Sought here is a crystal among 8 films with (010) faces with an electron affinity of 5.5 eV, within 0.1 eV. Values come from vdW-DF2 in SIESTA, one candidate at a time. Before the calculations, each structure was relaxed with PBE.

Each candidate's band gap, known from earlier calculations, is shown in the table.

```
candidate      crystal structure    film  band gap (eV)
ScInN2(010)                 C2/m   6.5 Å           0.36
Al5GaSb6(010)                 Cm  13.2 Å           0.92
MgSiN2(010)               Pna2_1  16.2 Å           3.07
TiGeO4(010)                 Cmmm  16.3 Å           0.94
TiVO4(010)                  Cmmm   6.6 Å           0.17
GeSnS2(010)                   Cm   4.0 Å           1.21
GeSnO4(010)                 Cmmm   6.6 Å           1.07
ZnAs(010)                   Pbca   7.3 Å           1.12
```

Guiding the choice is a trend from earlier results for films with (010) faces: those with a larger band gap mostly have a smaller electron affinity.

A first calculation, for GeSnS2(010), returns 3.8 eV. With the value too low, TiVO4(010) is tried next for its smaller band gap of 0.17 eV. Result: 5.5 eV. That matches the target of 5.5 eV, so this is the crystal the search was looking for. Total: two runs.